# Finding one of the crystals that contain sulfur with the wanted band gap

The question for this part of the work was which of 17 crystals that contain sulfur reaches a band gap of 2.172 eV, within 0.090 eV. We answered it with PBEsol calculations in VASP, one candidate after another. As a starting point, the formation energy of each candidate, obtained in earlier calculations, is given in the table below.

| candidate | structure | formation energy (eV/atom) |
|---|---|---|
| K8Se3S | Pm-3m | -1.08 |
| CrMoC2S2 | P2/m | 0.46 |
| Cd5Te3SeS | Pm | -0.43 |
| ScPb2BiS6 | Fm-3m | -0.31 |
| Na2SrGeS4 | I-42m | -1.16 |
| PtSn3SeS7 | R3m | -0.43 |
| ZnCd3SeS3 | R3m | -0.63 |
| BaW2S6 | C2/m | -0.87 |
| Ti2SeS | Imm2 | -1.42 |
| Hg6TeSe2S3 | Cm | -0.16 |
| NiCu2PbS4 | I-4 | -0.28 |
| Zn6Te3Se2S | P31m | -0.51 |
| ReMoTe2S2 | Imm2 | -0.53 |
| Zn4TeS3 | P-43m | -0.66 |
| Hg3PbS4 | Pm-3m | -0.16 |
| Au2GeS3 | Fdd2 | -0.10 |
| Zn8Te4SeS3 | I-4m2 | -0.53 |

Among crystals that contain sulfur, a higher formation energy has generally gone together with a smaller band gap in earlier results, so the search was steered accordingly. For CrMoC2S2, the first candidate, the band gap turned out to be 0.000 eV. This is too low, so we turned next to a crystal with a lower formation energy, namely Zn4TeS3, whose formation energy is -0.66 eV/atom. It gave 1.180 eV. With the value below the target, we moved to Na2SrGeS4, whose formation energy of -1.16 eV/atom is lower, and found 2.465 eV. Drawing a straight line through the two most recent results points to a formation energy of roughly -1.05 eV/atom. Among the candidates left, K8Se3S lies closest, at -1.08 eV/atom, and its calculation returned 2.141 eV. The search therefore stopped with this crystal as the one being looked for.